The question was which of 14 films that contain carbon comes to a work function of 4.37 eV, within 0.05 eV. I calculated the work function one candidate at a time with PBE in GPAW 26.7.0. For each candidate, the mean nearest-neighbour distance is known from earlier calculations. Here they are:

| candidate | crystal structure | film | mean nearest-neighbour distance (Å) |
|---|---|---|---|
| TiC(001) | – | 9 Å, Ti at the surface | 2.1262 |
| Cs3NbAl2C3(10-10) | P-62m | 5.4 Å | 2.3877 |
| ZrTaC2(110) | P4/mmm | 6.9 Å | 2.2333 |
| Si4C(110) | C2/m | 7.1 Å | 2.0720 |
| Ti2Ta3C5(001) | – | 11 Å, Ti at the surface | 2.1585 |
| HfC(001) | rock salt | 9.3 Å | 2.2801 |
| SiC(10-10) | NiAs type | 9.9 Å | 2.0048 |
| ZrNbC2(001) | – | 9 Å, Zr at the surface | 2.2297 |
| TaNb2C3(001) | I4/mmm | 13.5 Å | 2.1795 |
| GeSnC2(11-20) | R3m | 5.1 Å | 1.7470 |
| Hf5Ta2Nb3C10(11-20) | – | 8 Å, Ta at the surface | 2.1780 |
| WMoC2(100) | Imm2 | 4.4 Å | 2.0829 |
| HfNbCN(11-20) | R3m | 9.6 Å | 2.1496 |
| MoSiC2(11-20) | R3m | 7.8 Å | 1.8950 |

The choice was guided by earlier results for films that contain carbon, where those with a larger mean nearest-neighbour distance mostly have a smaller work function.

1. To begin with I took HfNbCN(11-20), which gave 3.33 eV.
2. To bring the value up, the next candidate needed a smaller mean nearest-neighbour distance, so I took SiC(10-10) (2.0048 Å), which gave 5.99 eV.
3. On a straight line through the previous two points the target falls at a mean nearest-neighbour distance of about 2.0930 Å. Taking the nearest candidate left, WMoC2(100) (2.0829 Å), gave 4.37 eV.

This is therefore the crystal the search was meant to find, reached after three runs.